For GaB5As2N4 (P3m1), we look for the pressure that gives a lattice parameter a of 2.5431 Å within 0.0010 Å. The lattice parameter a is calculated with LDA, using CP2K. For this question, the set of allowed settings is fixed: 0, 2, 4 and 8 GPa.

Run 1 is at 0 GPa and gives 2.5500 Å. The next run uses 4 GPa and gives 2.5374 Å. This choice follows from two facts: the value so far is too high, and pressure usually shortens the lattice parameters. A linear estimate from the last two runs puts the target near 2.2 GPa. We use the closest available setting, 2 GPa. It gives 2.5434 Å. No further runs are needed, because this value is within the tolerance. In total, the search took three runs.